Finding a target density of states near the Fermi level among crystals of space group Cmmm

The task: among 15 crystals of space group Cmmm, find a crystal with a density of states near the Fermi level of 0.73 states/eV per atom, within 0.04 states/eV per atom. SIESTA with LDA calculates one candidate after another. PBEsol provides the relaxed crystal structures that these calculations start from. The following table shows the mean atomic mass, known in advance for every candidate.

```json
[
  {"candidate": "Al5Cu", "mean atomic mass (u)": 33.1},
  {"candidate": "TaWSe4", "mean atomic mass (u)": 113.4},
  {"candidate": "WSiO4", "mean atomic mass (u)": 46.0},
  {"candidate": "HfTiN", "mean atomic mass (u)": 80.1},
  {"candidate": "MnCo2Pt5", "mean atomic mass (u)": 143.5},
  {"candidate": "TiAl2", "mean atomic mass (u)": 33.9},
  {"candidate": "HfWO4", "mean atomic mass (u)": 71.1},
  {"candidate": "FeNi2Pt", "mean atomic mass (u)": 92.1},
  {"candidate": "VMnO4", "mean atomic mass (u)": 28.3},
  {"candidate": "MnCo2Pd5", "mean atomic mass (u)": 88.1},
  {"candidate": "Co3Ir", "mean atomic mass (u)": 92.3},
  {"candidate": "Al4CoCu2Pt", "mean atomic mass (u)": 61.1},
  {"candidate": "NbCrS4", "mean atomic mass (u)": 45.5},
  {"candidate": "ZrHf2TiN4", "mean atomic mass (u)": 69.0},
  {"candidate": "MnCo2Ni5", "mean atomic mass (u)": 58.3}
]
```

Earlier results for crystals of space group Cmmm show that those with a higher mean atomic mass mostly have a higher density of states near the Fermi level, and this guides the choice of the next candidate. We begin with MnCo2Pd5 and obtain 1.07 states/eV per atom. Since the value is too high, we choose Al4CoCu2Pt, with a lower mean atomic mass of 61.1 u. The calculation gives 0.41 states/eV per atom. The last two points, on a straight line, place the target near a mean atomic mass of 74.2 u. We choose HfWO4, whose mean atomic mass of 71.1 u comes closest, and obtain 0.71 states/eV per atom. The crystal thus fulfils the condition, and the search ends after three runs.